The aim is to find which of 9 crystals of space group P31m that contain tin has a band gap of 0.47 eV, within 0.03 eV, calculating one candidate at a time with r2SCAN in the unnamed code. Listed here is mean nearest-neighbour distance for the candidates, as found in earlier calculations.

```
candidate      mean nearest-neighbour distance (Å)
Zn2CdSn3Se3S3                                 2.52
Si6GeSn5                                      2.47
Si2SnC                                        2.02
Si2GeSn                                       2.43
Si6Ge5Sn                                      2.40
Si9GeSn2                                      2.40
SiGe6Sn5                                      2.54
SiSn5C6                                       2.05
Si3Ge6SnPb2                                   2.52
```

For crystals of space group P31m that contain tin, earlier results indicate that band gap mostly falls where mean nearest-neighbour distance is larger. The search uses this to pick candidates. The first candidate is Si6GeSn5, with a band gap of 0.34 eV. Since the result is too low, Si2GeSn is chosen next for its smaller mean nearest-neighbour distance of 2.43 Å, and it gives 0.46 eV. With this result the crystal that was looked for has been found.